# Matching a required density within a set of crystals of space group Cm

A density of 3.94 g/cm³, with a tolerance of 0.07 g/cm³, is to be found among 11 crystals of space group Cm. Each candidate is calculated separately with PBEsol in SIESTA. Already known for each candidate is the mean atomic mass, as listed here:

| candidate | mean atomic mass (u) |
|---|---|
| Zn6Te3SeS2 | 76.5 |
| MgZnCdPbTe4 | 115.0 |
| GeC | 42.3 |
| Ga4BiSb3 | 106.6 |
| MgCd3Te4 | 109.0 |
| CdHgSn2Te4 | 132.6 |
| AlGa5SbN5 | 47.3 |
| MgZnSe2 | 61.9 |
| Si7Sn5 | 65.8 |
| ScInS3 | 51.2 |
| Al3Ga2Sb4As | 78.2 |

Earlier results for crystals of space group Cm indicate that those with a higher mean atomic mass mostly have a higher density, and the choice was guided by this.

Starting with MgZnSe2, a value of 4.14 g/cm³ is found.

To bring the result down, ScInS3 was tried, having a lower mean atomic mass of 51.2 u. It gives 3.96 g/cm³.

The search therefore stops here, since this is the crystal that was sought.